## Finding the biaxial strain in the (001) plane that gives TaCuS3 (Pnma) the minimum direct gap we want

Suppose we want the minimum direct gap of TaCuS3 (Pnma) to be 1.142 eV, give or take 0.004 eV. What biaxial strain in the (001) plane is needed? Calculations with HSE06, using Quantum ESPRESSO 7.5, will tell us. The crystal structures used here had already been relaxed with r2SCAN, which is a different method. You cannot pick any setting you like, though. A run can be carried out at 0, +0.5, +1 and +1.5 % only.

A first run at 0 % returns 1.088 eV.

Our first run sat at one end of the range of settings, and the value it gave was too low. The only way forward is towards the other end, so we try +1 % next and obtain 1.144 eV.

The result is close enough to the target value of 1.142 eV, so no further runs are needed.

If we interpolate between runs, the value would be exactly 1.142 eV at roughly +0.964 %.